The biaxial strain in the (0001) plane that gives ZrTaCN (R3m) a chosen density

Here, PBE calculations in VASP 6.6.1 locate the biaxial strain in the (0001) plane that gives ZrTaCN (R3m) a density of 9.96 g/cm³ to within 0.03 g/cm³. Runs are possible at 0, +1.5, +3 and +4.5 % only.

A first run at 0 % returns 10.53 g/cm³. So far the result is too high, and stretching a crystal usually lowers its density. The next run therefore uses +3 % and yields 10.15 g/cm³. A straight line through the last two runs reaches the target at about +4.5 %. The nearest available setting is +4.5 %, and it gives 9.96 g/cm³. This meets the target of 9.96 g/cm³ within the tolerance, so no further run follows.